Which thickness of a film with (010) faces gives MgGeN2 (Pna2_1) a band gap of 2.11 eV, within 0.01 eV? Runs with PBE+D3 in SIESTA settle this. Structural relaxation had been carried out beforehand with PBEsol. The available settings are 6.6, 10, 13.3 and 16.6 Å. Runs cannot be performed anywhere else.

We start at 16.6 Å and obtain 2.32 eV. The first run, at the outermost setting, gave a value that is too high. With that, the search can only move in one direction. Next comes 10 Å, with a result of 2.23 eV. Since the last step did not go far enough, 6.6 Å is tried next, giving 2.10 eV. This meets the target: at 6.6 Å the value is 2.10 eV, against 2.11 eV, after three runs.